Objective: a volume per atom of 10.7 Å³ ± 0.1 Å³ for Cr2AlC (P6_3/mmc), reached by adjusting the biaxial strain in the (0001) plane. Method: PET-MAD-S 1.6, run in UPET. Runs can only be made at the following settings: -1.2, 0, +1.2 and +2.4 %.

A first run at 0 % gives a value of 10.9 Å³.

The result so far is too high, and stretching a crystal usually gives it more volume. On that basis the search continues with -1.2 %, which returns 10.7 Å³.

The search ends here, since the result is close enough to the target. Total: two runs.